The question addressed here is what biaxial strain in the (001) plane gives MnGe3Se2S2 (Imm2) a density of 4.82 g/cm³, allowing a deviation of 0.03 g/cm³. It is answered by calculations with PBE in VASP. Runs can be carried out at -3, -1.5, 0, +1.5 and +3 % and at no other settings.

The first run, at 0 %, gives 4.94 g/cm³.

The result up to this point is too high. Given that stretching a crystal usually lowers its density, the setting +1.5 % is taken next, and it gives 4.82 g/cm³.

This result is close enough to the target, within the stated tolerance, and the search ends at this point.